Our target is a density of 4.670 g/cm³ for ZrTi3O8 (C2/m), within 0.010 g/cm³. We vary the pressure and calculate each setting with PET-OMAD-S in UPET. At present the workflow accepts just the settings 0, 3, 6 and 12 GPa.

We begin with a run at 0 GPa, which gives 4.612 g/cm³. The last run leaves the value too low. It is known that pressure raises the density. Accordingly, the next run takes 3 GPa, giving 4.677 g/cm³. This falls within the tolerance, which completes the search in two runs. If we interpolate between the runs, exactly 4.670 g/cm³ falls at about 2.68 GPa.